# The share of Na replaced by Li at which NaCl (rock salt) reaches a target lattice parameter a

The question was at which share of Na replaced by Li the lattice parameter a of NaCl (rock salt) comes to 5.61 Å, within 0.02 Å. We answered it with r2SCAN calculations in GPAW. The calculations are limited to 0, 25, 50, 75 and 100 %.

At 75 %, the first calculation gave 5.27 Å. The result fell short of the target. A second run at 50 % was needed to see which way to move, and it gave 5.40 Å. A straight line through the last two runs reaches the target at about 10 %. The nearest available setting is 0 %, which gave 5.60 Å. This lies within the tolerance of the target value. No further runs are needed.